Finding the pressure at which BaMgC2O6 (R-3c) reaches a target minimum direct gap

In this protocol the pressure is varied until the minimum direct gap of BaMgC2O6 (R-3c), calculated with PBEsol in CP2K 2026.2, matches 4.38 eV within 0.02 eV. All calculations start from crystal structures that had been relaxed beforehand with PBE. Runs are available at 0, 4, 8, 12 and 16 GPa and at no other setting.

A first calculation at 0 GPa gives a value of 4.51 eV.

With the first run placed at the outermost setting and its result above the target, every remaining candidate lies on one side. The next step is 4 GPa, and it gives 4.39 eV.

Since this falls inside the tolerance, the search ends, after two runs in total.